Target: a lattice parameter c of 6.599 Å (within 0.010 Å) for MgZnSeS (P3m1). The share of Mg replaced by Cd is varied and each setting is calculated with r2SCAN+rVV10 in the unnamed code. The entries for this crystal cover 0, 33.3, 66.7 and 100 % and no other settings.

First run: 66.7 %, giving 6.696 Å. Too high so far. A second run at 100 % fixes the direction and gives 6.755 Å. A linear estimate through the last two points gives about 12 %, so the next run is at 0 %. It yields 6.569 Å. Runs at 0 % and 66.7 % bracket the target. A run at 33.3 % gives 6.634 Å. The target of 6.599 Å lies between the results for 0 % and 33.3 %, which are neighbouring settings, but neither result is within the tolerance. The closest is 0 %, with 6.569 Å. A straight line between the two results reaches the target at about 15 %.